# Selecting from sheets that contain bismuth by target ionisation energy

Target: an ionisation energy of 6.37 eV, within 0.08 eV, among 8 sheets that contain bismuth. Each candidate is calculated in turn using PBE+D3 in SIESTA 5.4.2. The mean nearest-neighbour distance of each candidate, from earlier calculations, is listed below.

```
candidate	form	mean nearest-neighbour distance (Å)
Bi2Sb2Te3Se3	2 layers	2.942
LaBiS2O	2 layers	2.544
InBiBr6	single layer	2.765
CdBiClO2	single layer	2.268
BiBr3	single layer	2.917
Bi2S3	turned 180°, S over S	2.815
BiSbTe3	single layer	3.095
Bi2Te2Se	turned 180°, Te over Te	3.085
```

Earlier results for sheets that contain bismuth show that those with a larger mean nearest-neighbour distance mostly have a lower ionisation energy, which guides the choice.

A first calculation, for InBiBr6, gives 7.12 eV. Too high, so the search moves to a larger mean nearest-neighbour distance and takes Bi2Sb2Te3Se3, with 2.942 Å. The result is 5.10 eV. Drawing a straight line through the last two points gives a mean nearest-neighbour distance of roughly 2.831 Å. Nearest among the rest is Bi2S3 (2.815 Å), yielding 6.41 eV. The search ends with this crystal, which meets the target after three runs.